BAs (zinc blende): choice of share of B replaced by Ga for a target effective electron mass

r2SCAN calculations in GPAW 26.7.0 are used to find the share of B replaced by Ga that gives BAs (zinc blende) an effective electron mass of 0.06 mₑ. A result within 0.01 mₑ counts as a match. The choice of setting is limited to 0, 25, 50, 75 and 100 %.

The first calculation is done at 0 %. It gives 0.29 mₑ. The search began at the end of the range. That first value was too high. So the remaining settings all lie on one side. Next comes 50 %, which gives 0.25 mₑ. The last step went the right way but not far enough. The next run is at 100 %, further on. It gives 0.05 mₑ. This is within the tolerance of the target. The search ends.